The task here is to find the share of In replaced by Al at which In4As3P (Amm2) has a lattice parameter b of 8.1550 Å, allowing 0.0300 Å either way. The calculations use PW91 in GPAW. For this question, I am limited to 0, 25, 50, 75 and 100 %.

The first run, at 25 %, gives 8.4812 Å. The value is too high. With only one run I cannot tell in which direction to move, so I try 75 % next and obtain 8.1599 Å. With this I have reached 8.1550 Å within the tolerance, after two runs in all.